Which strain along [110] under uniaxial stress gives MgO (rock salt) a band gap of 7.89 eV, within 0.01 eV? We address this with GLLB-SC calculations in GPAW. The geometries come from an earlier relaxation with PBE. Calculations are available only at -1.5, -0.75, 0, +0.75 and +1.5 %.

At 0 %, the first calculation yields 7.98 eV.

The result lies above the target. A second run at +1.5 % is needed to find the direction. It yields 7.79 eV.

Fitting a straight line to the last two points gives roughly +0.71 %. The nearest setting we can use is +0.75 %. It returns 7.89 eV.

This is within the tolerance, so no further run is needed.

All runs are listed below in the order in which they were made.

```
strain (%)  band gap (eV)
0                    7.98
1.5                  7.79
0.75                 7.89
```